Goal: a volume per atom of 10.658 Å³ (within 0.004 Å³) for Ta3CN2 (C2/m), to be reached by adjusting the strain along [100] under uniaxial stress. All runs used PBEsol in VASP 6.6.1. Settings available for the runs: -1, -0.5, 0, +0.5 and +1 %. Nothing in between could be run.

Run 1 was made at 0 % and gave 10.700 Å³. So far the result was too high. It is known that stretching a crystal usually gives it more volume. On that basis -0.5 % was chosen next. It gave 10.678 Å³.

Fitting a straight line to the last two runs gave about -0.95 %. The closest setting on hand, -1 %, was run next and gave 10.657 Å³. The result lay within the tolerance, so the search stopped there.